Looking through crystals that contain titanium for a given formation energy

Among 12 crystals that contain titanium, one is sought whose formation energy is −2.55 eV/atom within 0.08 eV/atom. Calculations with RPBE in GPAW are run on one candidate after another.

For reference, the table below gives the mean nearest-neighbour distance of the candidates, taken from earlier calculations.

| candidate | mean nearest-neighbour distance (Å) |
|---|---|
| Mg2TiSiO6 (R3) | 1.8904 |
| TiVC2 (P4/mmm) | 2.1286 |
| BaSrTiSnO6 (F-43m) | 2.1919 |
| Sr2TiSnO6 (Fm-3m) | 2.1709 |
| HfTiN2 (P4/mmm) | 2.2216 |
| TiSi2O6 (C222) | 1.6672 |
| TiPb2O6 (C222) | 1.9384 |
| TiAlCoMo (F-43m) | 2.6826 |
| TiO2 (P3_121) | 1.8345 |
| TiSiO4 (Cmmm) | 1.8584 |
| TiTa2C3 (I4/mmm) | 2.1934 |
| TiN (rock salt) | 2.1389 |

For crystals that contain titanium, the mean nearest-neighbour distance and the formation energy have mostly risen together in earlier results. So we pick candidates with that in mind.

We start with TiAlCoMo and get −0.03 eV/atom.

That is above the target. A crystal with a smaller mean nearest-neighbour distance should help, so TiPb2O6 (1.9384 Å) is next, giving −1.26 eV/atom.

Since the result is too high, we turn to TiSi2O6, which has a smaller mean nearest-neighbour distance (1.6672 Å). It gives −2.66 eV/atom.

That is too low, so next is a crystal with a larger mean nearest-neighbour distance. This is TiO2, at 1.8345 Å, and it gives −2.91 eV/atom.

The result for TiO2 moved away from the target, against the rule of thumb. So the mean nearest-neighbour distance is not all that counts. Since the result is too low, we turn to Mg2TiSiO6, which has a larger mean nearest-neighbour distance (1.8904 Å). It gives −2.58 eV/atom.

That fits the target of −2.55 eV/atom. The crystal is found after five runs.